This entry determines, by PBEsol calculations in the unnamed plane-wave code, the strain along [0001] under uniaxial stress at which Mg5ZnTe6 (P-31m) attains a volume per atom of 25.542 Å³ within 0.020 Å³. The available settings are limited to -2, -1, 0, +1 and +2 %. No other settings can be run.

The run at 0 % comes first and gives 25.310 Å³.

With the value too low at this point, I use the fact that stretching a crystal usually gives it more volume. Accordingly I run +2 % next, which gives 25.528 Å³. The result falls inside the tolerance, and I stop the search at this point.